Choosing the biaxial strain in the (0001) plane that gives LaYO3 (P3m1) a wanted density

At which biaxial strain in the (0001) plane does the density of LaYO3 (P3m1) come to 5.954 g/cm³, within 0.009 g/cm³? This is answered with calculations in VASP 6.6.1, using PBE. Calculations are available only at -1.2, 0, +1.2 and +2.4 %.

The search starts at −1.2 %. The result is 6.083 g/cm³.

At this point the value is too high. The relevant fact is that stretching a crystal usually lowers its density. This points to +1.2 % as the next setting. The run gives 5.956 g/cm³. The result lies within the tolerance. The search took two runs in total.